# Setting the c-axis Drude plasma energy of TaS2 (CdI2 type) by variation of pressure

A search was made for the pressure that brought the c-axis Drude plasma energy of TaS2 (CdI2 type) to 3.220 eV, within 0.060 eV, using calculations with PBE+D3(BJ) in VASP 6.6.1. The calculations were restricted to 0, 2, 4 and 8 GPa, and no other settings were available.

Starting at 0 GPa, the calculation gave a value of 2.520 eV.

Because the opening run sat at an extreme of the range and its result fell short of the target, the search continued from the one side left open. Setting 4 GPa was tried next and yielded 3.246 eV.

As this was within the tolerance, the search stopped at that point.

From interpolation between the results, the value of 3.220 eV itself would be obtained at roughly 3.86 GPa.